Problem: 12 crystals that contain ruthenium are candidates for a density of states near the Fermi level of 0.50 states/eV per atom, within 0.03 states/eV per atom. We calculate them one by one with r2SCAN+rVV10 in VASP. A separate method, PBEsol, was used to relax the structures first.

Known beforehand is the mean atomic mass of every candidate:

| candidate | structure | mean atomic mass (u) |
|---|---|---|
| HfRuMoN3 | I4mm | 69.59 |
| SrRu2PbO6 | I-42m | 59.30 |
| NiRu | CsCl type | 79.88 |
| TiRuMo2N2 | Imm2 | 61.48 |
| CoRuSi4 | P4/mmm | 45.39 |
| AlNiRu | Cmcm | 62.25 |
| AlRu | CsCl type | 64.03 |
| Ir2RuW | Pmm2 | 167.34 |
| Ru2GeO | P-6m2 | 72.69 |
| RuGe2 | fluorite | 82.11 |
| Sr2ZrRuO6 | P4/mmm | 46.35 |
| Ta2NbRu3 | P4/mmm | 126.34 |

Guide: in earlier results for crystals that contain ruthenium, the density of states near the Fermi level is mostly higher where the mean atomic mass is higher.

First, RuGe2. Its density of states near the Fermi level comes out as 0.78 states/eV per atom.

Too high, so the next pick has a lower mean atomic mass: CoRuSi4, 45.39 u, giving 0.37 states/eV per atom.

A straight line through the last two results puts the target at a mean atomic mass of about 57.03 u. Of the crystals left, SrRu2PbO6 comes nearest (59.30 u), and it gives 0.30 states/eV per atom.

Against the rule of thumb, SrRu2PbO6 lands further from the target. Clearly mean atomic mass alone does not decide, and we continue. Since the value is too low, NiRu follows, its mean atomic mass being higher at 79.88 u. It yields 1.03 states/eV per atom.

The last two results, on a straight line, meet the target at a mean atomic mass of about 64.94 u. Nearest among those left: AlRu, 64.03 u, giving 0.75 states/eV per atom.

To bring the value down, we choose a lower mean atomic mass. TiRuMo2N2 has 61.48 u and gives 0.49 states/eV per atom.

The search ends here: this crystal is the one sought, after six runs.